At which biaxial strain in the (0001) plane does the band gap of AlGa5N6 (P3m1) reach 3.145 eV, within 0.020 eV? This is answered here by calculations with HSE06@PBE in GPAW. The crystal structures were relaxed beforehand with PBEsol, a different method from the one used for the values here. For this question, results exist at -2.4, -1.2, 0, +1.2 and +2.4 % only.

Run one is made at 0 %. It gives 3.473 eV. The value is above the target. One run alone does not show the direction, so we try +1.2 % next and obtain 3.357 eV. Drawing a straight line through the last two points gives about +3.4 % for the target. The nearest setting we can use is +2.4 %. It gives 3.157 eV. This is within the tolerance, so the search ends here.